The lattice parameter a of crystals of space group P3m1 that contain phosphorus: locating a target value

The question to be answered is which of 11 crystals of space group P3m1 that contain phosphorus has a lattice parameter a of 4.12 Å, within 0.01 Å. The lattice parameter a is calculated for one candidate at a time with LDA in Quantum ESPRESSO 7.5. Values of mean atomic mass, already available for all candidates, are listed here.

\begin{tabular}{lr}
\hline
candidate & mean atomic mass (u) \\
\hline
GaAlP2 & 39.7 \\
AlIn2P3 & 58.3 \\
BaZn2AsP & 74.8 \\
GaIn2P3 & 65.4 \\
Al3SbP2 & 44.1 \\
Al3Sb3As5P & 71.0 \\
GaIn2AsP2 & 72.7 \\
Al2InAsP2 & 50.9 \\
Al3PN2 & 23.3 \\
Al3As2P & 43.6 \\
AlGa3P4 & 45.0 \\
\hline
\end{tabular}

Earlier results for crystals of space group P3m1 that contain phosphorus show a tendency for a higher mean atomic mass to go with a larger lattice parameter a, and this tendency guides the search.

A first calculation is made for AlGa3P4, giving 3.81 Å. This is too low, so a crystal with a higher mean atomic mass is taken next: GaIn2P3, whose mean atomic mass is 65.4 u. It gives 4.02 Å. A value below the target calls for a crystal with a higher mean atomic mass. The choice falls on GaIn2AsP2 (72.7 u), which yields 4.07 Å. Since the result falls short of the target, the next candidate should have a higher mean atomic mass. BaZn2AsP is chosen (74.8 u), and 4.12 Å is obtained. This result is within the tolerance of the target, so the search among the crystals is complete.